**Finding the thickness of a film with (010) faces at which NiPdSi2 (P2_1/m) has the desired work function**

The aim is to find the thickness of a film with (010) faces at which the work function of NiPdSi2 (P2_1/m) comes to 4.62 eV, within 0.01 eV. Calculations with PBEsol in GPAW are used for this. Runs may be made at 5.1, 6.8, 8.5 and 10.2 Å. No other settings are possible.

The search begins at 8.5 Å, with a result of 4.81 eV. Too high. With one run only, the direction is unclear, and a second run at 10.2 Å is made. It yields 4.84 eV.

The direction was wrong, and so the next run is made at 6.8 Å. It yields 4.72 eV. The direction was correct but the distance insufficient, so 5.1 Å is tried next. It yields 4.62 eV. Since this is within the tolerance, the search is closed, having taken four runs in total.